**Finding the biaxial strain in the (001) plane that gives MnAl2Co (P4/mmm) the wanted volume per atom**

For MnAl2Co (P4/mmm), the biaxial strain in the (001) plane is varied until the volume per atom is 11.99 Å³ within 0.02 Å³. Each run is a SevenNet-0 calculation in SevenNet. Calculations are available at -2.4, -1.2, 0, +1.2 and +2.4 % and at no other settings.

A first calculation at +2.4 % yields 12.44 Å³. Stretching a crystal usually gives it more volume. With the current value too high, that points to 0 %, which gives 12.16 Å³. A straight line through the last two runs reaches the target at about -1.5 %. The nearest available setting is -1.2 %, which gives 12.06 Å³. A linear estimate from the last two runs points to about -2.0 %. The closest available setting, -2.4 %, gives 11.99 Å³. Close enough to 11.99 Å³, and the search stops here.